The question is which of 11 crystals that contain silver has an elastic constant C13 of 15 GPa, within 3 GPa. The elastic constant C13 was calculated for one candidate at a time, with PET-MAD-S 1.6 in UPET 0.3.1.

The table below gives the formation energy of the candidates, taken from earlier calculations.

```
candidate,formation energy (eV/atom)
AlGaAg2Se4 (I-4),-0.643
Ba2Ag2SeC (P-6m2),-0.178
BeAgSb (P6_3mc),0.195
ZrAg (P4/nmm),-0.127
Cs2TiAg2Te4 (P4_2/mcm),-0.901
AlCuAgIr (P3m1),-0.140
K5AgTe3 (P-62m),-0.977
K2AgAs (P6_3/mmc),-0.374
BaIn2AgIr (I4mm),-0.343
GaAgTe2 (I-42d),-0.354
SrAgSi3 (I4mm),-0.178
```

The choice of the next candidate is guided by earlier results for crystals that contain silver, in which a higher formation energy mostly coincided with a higher elastic constant C13.

1. The first candidate is GaAgTe2, with a calculated elastic constant C13 of 38 GPa.
2. That is too high, so the next candidate should have a lower formation energy: AlGaAg2Se4, at −0.643 eV/atom. It gave 46 GPa.
3. The result for AlGaAg2Se4 moved away from the target, against the rule of thumb, so the formation energy is evidently not all that counts. Since the result is above the target, I chose a crystal with a lower formation energy, namely K5AgTe3 (−0.977 eV/atom), which gave 0 GPa.
4. A linear estimate from the last two points places the target near a formation energy of −0.868 eV/atom. The closest remaining candidate is Cs2TiAg2Te4, at −0.901 eV/atom, which yielded 14 GPa.

This crystal is accordingly the one that was being looked for, and no further candidates need to be examined.